To find the strain along [0001] under uniaxial stress that gives GaInP2 (P3m1) a mean nearest-neighbour distance of 2.4584 Å (within 0.0006 Å), I ran a series of GFN1-xTB calculations in tblite. Runs can be set up at -1, -0.5, 0, +0.5 and +1 %, but not at any setting other than these.

A first run at 0 % comes out at 2.4554 Å. So far the result is too low, and because stretching a crystal usually moves its atoms apart, the search moves to +0.5 %. That run gives 2.4587 Å. That falls within the tolerance around the target, which ends the search. Interpolated between the calculated points, the setting for exactly 2.4584 Å is roughly +0.455 %.